This memo describes a search among 12 crystals that contain nitrogen for one with a band gap of 1.6 eV, within 0.1 eV. Candidates are calculated one by one with LDA in CP2K. The candidates and their volume per atom, as obtained in earlier calculations, are listed in the table below.

| candidate | structure | volume per atom (Å³) |
|---|---|---|
| Sc3InN4 | C2/m | 11.256 |
| Ga2In2As3N | Pm | 21.366 |
| Sc3BN4 | P3m1 | 11.993 |
| Ga3AlN4 | Cm | 10.960 |
| ScAlInN3 | Cm | 12.847 |
| Sc3GaInN5 | R3m | 10.857 |
| Al2In2As3N | Amm2 | 21.115 |
| ScAl2In2N5 | R3m | 12.912 |
| GaBAsN | P3m1 | 13.719 |
| Zn3Si2GeN6 | C2/m | 8.660 |
| Zr3CN | R3c | 14.264 |
| Ga3BSb3N | Cm | 21.028 |

Within crystals that contain nitrogen, earlier results show a smaller band gap for most of those with a larger volume per atom. This serves as a guide in choosing among the candidates.

Starting with Zr3CN, the calculation yields a band gap of 0.0 eV.

Since the result falls short of the target, the next candidate should have a smaller volume per atom. This is Zn3Si2GeN6 (8.660 Å³), which gives 1.6 eV.

This crystal meets the target of 1.6 eV within the tolerance and is the one sought.